Crystals of space group P4/mbm: selection of a candidate by density

The task is to identify which of 10 crystals of space group P4/mbm has a density of 4.353 g/cm³, within 0.400 g/cm³. The density is calculated with PET-OMat-S in UPET 0.3.1, one candidate at a time. For all candidates, the mean atomic mass is available in advance, as shown below.

| candidate | mean atomic mass (u) |
|---|---|
| V3B2 | 35 |
| Ti2IrSi2 | 69 |
| Gd2AgGe2 | 114 |
| AlPt3 | 153 |
| YB2C2 | 27 |
| NaScI2N2 | 58 |
| GaTlTeSe | 120 |
| CeB2C2 | 37 |
| Hf3C2 | 112 |
| Zr2InCo2 | 83 |

For crystals of space group P4/mbm, earlier results indicate that the density is mostly higher where the mean atomic mass is higher. This trend is used to choose the next candidate. CeB2C2 is calculated first. Its density is 5.693 g/cm³. Since the result is too high, the search moves to a lower mean atomic mass. The candidate YB2C2, whose mean atomic mass is 27 u, gives 4.366 g/cm³. The search among the crystals is therefore complete, with this crystal meeting the target of 4.353 g/cm³.